# A search among crystals of space group R3m for a given volume per atom

The task is to find, among 11 crystals of space group R3m, one with a volume per atom of 28.46 Å³ ± 0.50 Å³. Candidates are calculated one by one with PET-MAD-S 1.6+D3(BJ) in UPET 0.3.1.

For all candidates the mean atomic mass is known in advance.

\begin{tabular}{lr}
\hline
candidate & mean atomic mass (u) \\
\hline
YSc2AlN4 & 33 \\
BiSbTe2S & 124 \\
Al4GaAsP4 & 38 \\
Bi3SbSe6 & 122 \\
AlBiTeSe2 & 104 \\
MoAsF & 63 \\
SrCaNCl & 44 \\
Ga2AsP & 61 \\
CuInS2 & 61 \\
Ga3In2As5 & 81 \\
AlInSbAs & 85 \\
\hline
\end{tabular}

For crystals of space group R3m, earlier results link mean atomic mass and volume per atom. A higher mean atomic mass usually comes with a larger volume per atom. The next candidate is chosen on this basis.

The search starts with YSc2AlN4. The result is 11.18 Å³.

This is below the target. A candidate with a higher mean atomic mass is needed, and BiSbTe2S (124 u) is chosen. It gives 30.53 Å³.

Joining the last two results with a straight line gives a target mean atomic mass of about 114 u. Next is Bi3SbSe6, the closest left at 122 u. It gives 28.33 Å³.

This crystal matches the target. The search ends after three runs.